At which strain along [1-100] under uniaxial stress does the volume per atom of Sc2Ge2Te5 (P-3m1) reach 28.642 Å³, within 0.010 Å³? Calculations with rev-vdW-DF2 in VASP should answer this. Keep in mind that runs are restricted to -1, -0.5, 0, +0.5 and +1 %.

At +1 %, the result is 28.681 Å³. So far the result is too high. We know that stretching a crystal usually gives it more volume. That points to 0 %, which gives 28.534 Å³.

The last two runs, joined by a straight line, point to about +0.73 %. So the next run is at +0.5 %, the nearest setting available, and it gives 28.608 Å³. No setting meets the target. +0.5 % and +1 % are neighbours, and 28.642 Å³ lies between their results, but neither is within the tolerance. The closest is +0.5 %, at 28.608 Å³. A straight line between the two reaches 28.642 Å³ at about +0.73 %.